**Finding a wanted transverse speed of sound among crystals of two elements**

I have 10 crystals of two elements to choose from and want one with a transverse speed of sound of 5.0 km/s, within 0.1 km/s. The transverse speed of sound is calculated with r2SCAN+SOC in VASP 6.6.1, candidate by candidate.

For every candidate I already know the mean atomic mass, as the following table shows.

```
candidate	mean atomic mass (u)
Ge3As4 (P-43m)	74
TaAs (I4_1md)	128
YSb (rock salt)	105
TaP (I4_1md)	106
Mg2Si (antifluorite)	26
ScAl3 (Cu3Au type)	31
ScIn3 (Cu3Au type)	97
YPt3 (Cu3Au type)	169
ScF3 (ReO3 type)	25
YBi (rock salt)	149
```

Earlier results for crystals of two elements show that those with a higher mean atomic mass mostly have a lower transverse speed of sound. I use this to guide my choice. First I calculate YBi, which gives 2.1 km/s. The value falls short of the target, so I move to Mg2Si, whose mean atomic mass of 26 u is lower. The calculation gives 5.1 km/s. That matches the target of 5.0 km/s, and I stop after two runs.